### Tuning the density of CdHgO2 (P4/mmm) by biaxial strain in the (001) plane

The question is at which biaxial strain in the (001) plane the density of CdHgO2 (P4/mmm) reaches 9.779 g/cm³, within 0.008 g/cm³. I answer it with MACE-MPA-0 calculations in MACE 0.3.16. For this check, calculations are possible at 0, +0.8, +1.6 and +2.4 % only, and I cannot add intermediate settings.

A first calculation at 0 % yields 9.937 g/cm³. Status: the value is too high. From physics, stretching a crystal usually lowers its density. I therefore ran +0.8 % next, which returned 9.895 g/cm³.

The straight line through the last two results meets the target at about +3.01 %. At +2.4 %, the closest setting, the result is 9.782 g/cm³. This value is acceptable, and I stopped the search.

All runs from the steps above appear below in chronological order.

| strain (%) | density (g/cm³) |
|---|---|
| 0 | 9.937 |
| 0.8 | 9.895 |
| 2.4 | 9.782 |